To find a crystal among 11 films that contain sulfur whose surface energy equals 0.30 J/m² within 0.01 J/m², we calculated the surface energy candidate by candidate using PET-MAD-S 1.6 in UPET 0.3.1.

Earlier calculations provide the mean nearest-neighbour distance for each candidate, and these values are collected in the following table.

| candidate | crystal structure | film | mean nearest-neighbour distance (Å) |
|---|---|---|---|
| Zn5Se2S3(11-20) | R3m | 7.7 Å | 2.309 |
| ReMoTe2S2(110) | Imm2 | 5.1 Å | 2.451 |
| Zn3Cd2SeS4(11-20) | R3m | 4.0 Å | 2.325 |
| MgZnHgS3(11-20) | P3m1 | 6.0 Å | 2.357 |
| Pb5SeS4(11-20) | R-3m | 8.6 Å | 2.746 |
| CdPbSeS(11-20) | P3m1 | 4.1 Å | 2.686 |
| PbS(001) | rock salt | 11.9 Å | 2.705 |
| Na3AsS4(001) | I-43m | 7.0 Å | 2.422 |
| Zn4CdSeS4(11-20) | R3m | 7.8 Å | 2.313 |
| RhWS2O2(010) | Cmmm | 8.0 Å | 2.108 |
| MgCd3Se2S2(010) | Cm | 4.2 Å | 2.455 |

The choice of candidates was guided by earlier results for films that contain sulfur, in which a larger mean nearest-neighbour distance mostly goes together with a lower surface energy.

The first candidate, ReMoTe2S2(110), gives a surface energy of 0.60 J/m². This is above the target, so we turned to a crystal with a larger mean nearest-neighbour distance, namely PbS(001) (2.705 Å), which gives 0.16 J/m². A straight line through the last two results puts the target at a mean nearest-neighbour distance of about 2.624 Å. Of those left, CdPbSeS(11-20) comes nearest (2.686 Å), and it gives 0.31 J/m². This crystal is therefore the one sought, and the search ended after three runs.